This search looked among 15 crystals of space group I4_1/a for one with a formation energy of -1.70 eV/atom, within 0.10 eV/atom. Candidates were calculated one after another using PBEsol in VASP 6.6.1. Values of the volume per atom were available from earlier calculations for all candidates. They are collected in the table below.

```
candidate  volume per atom (Å³)
In4Pd                     22.76
ZrTiO4                    10.63
LaNbSe4                   27.51
SrMoO4                    14.41
BaMoSe4                   30.73
SrMoS4                    25.11
WBiO4                     13.54
AgS4I                     26.37
BiVO4                     12.60
VAlO4                      9.81
LiYF4                     11.82
CaMoO4                    12.79
WAsO4                     11.11
NaTcO4                    13.74
BaMoO4                    16.34
```

The choice of the next candidate was guided by earlier results for crystals of space group I4_1/a: in these, a larger volume per atom was mostly found together with a higher formation energy.

The first candidate was LaNbSe4, with a formation energy of -1.06 eV/atom.

This was too high, so a crystal with a smaller volume per atom came next: In4Pd, with a volume per atom of 22.76 Å³. It gave -0.22 eV/atom.

Contrary to the rule of thumb, In4Pd took the value further from the target. The volume per atom alone did not decide the outcome, and the search went on. Being too high, this pointed to a crystal with a smaller volume per atom. The choice was NaTcO4, with 13.74 Å³, and it gave -1.73 eV/atom.

This crystal satisfied the target within the tolerance, and no further candidates were checked.